At which strain along [110] under uniaxial stress does the uniaxial stress of BaBiBrO2 (I4mm) come to -2.140 GPa, within 0.200 GPa? This is answered with calculations using PET-OMAD-S in UPET. The choice is limited to -2, -1, +1 and +2 %, because runs were possible only at these settings.

The search begins at -1 %, and the result there is -0.990 GPa. Up to this point the value was too high. It is known that more stretching needs more tensile stress, so the search moved to -2 % and obtained -2.059 GPa. This is within the tolerance, so the search ended after two runs.